Searching crystals that contain gallium for a chosen Debye temperature

We have 13 crystals that contain gallium and want one with a Debye temperature of 294.1 K, give or take 10.0 K. Each candidate gets its own PBEsol calculation in VASP 6.6.1. From earlier calculations, the mean nearest-neighbour distance of each candidate is known. The values are as follows.

```
candidate   structure  mean nearest-neighbour distance (Å)
GaIn2P3          Imm2                                 2.42
AlGa2InSb4       Pmm2                                 2.68
GaCu3N          Pm-3m                                 2.12
NaGaSe2         I-42d                                 2.53
Sr2VGaO6        Fm-3m                                 2.05
Al2Ga2Sb3P         Pm                                 2.52
GaBSbP           P3m1                                 2.15
GaAgTe2         I-42d                                 2.66
Ga2InAsP2        Imm2                                 2.40
AlGa3Ir4        Im-3m                                 2.61
Al3GaSb4        I-42m                                 2.66
GaTlSe2        I4/mcm                                 2.63
GaCuSeS            Cc                                 2.30
```

The search draws on a trend in earlier results for crystals that contain gallium. Those with a larger mean nearest-neighbour distance mostly show a lower Debye temperature.

The first candidate is GaIn2P3, and its Debye temperature comes out at 330.4 K. That is too high, so we pick a crystal with a larger mean nearest-neighbour distance: Al2Ga2Sb3P, with 2.52 Å. It gives 289.0 K. This is the crystal the search is after, found after two runs.